## Search over thickness of a film with (10-10) faces for a target mean nearest-neighbour distance in Co2Rh (CdI2 type)

Using PBE in VASP 6.6.1, the thickness of a film with (10-10) faces is varied until the mean nearest-neighbour distance of Co2Rh (CdI2 type) lies within 0.001 Å of 2.423 Å. Only the settings 4.5, 6.8, 9 and 11.3 Å were available for the runs.

The search begins at 9 Å, with a result of 2.445 Å.

Since the value is above the target and a single run gives no direction, a second run follows at 4.5 Å, giving 2.422 Å. This is within the tolerance, and the search ends after two runs.